This page records a search for the share of Se replaced by S that brings the lattice parameter c of Sb2TeSe2 (R-3m) to 9.99 Å (tolerance 0.01 Å), using r2SCAN+rVV10 as implemented in the unnamed code. Calculations are available only at 0, 25, 50, 75 and 100 %.

The first run, at 50 %, gives 10.02 Å.

This is above the target. Since a single run does not show which direction to take, a second run is made at 25 %, giving 10.10 Å.

The last step went in the wrong direction, so the next run is made on the other side, at 75 %, giving 9.99 Å.

The tolerance is satisfied with this run, which concludes the search after three runs.

All of the runs discussed so far are collected in the table below, in chronological order.

```
share replaced (%)  c (Å)
50                  10.02
25                  10.10
75                   9.99
```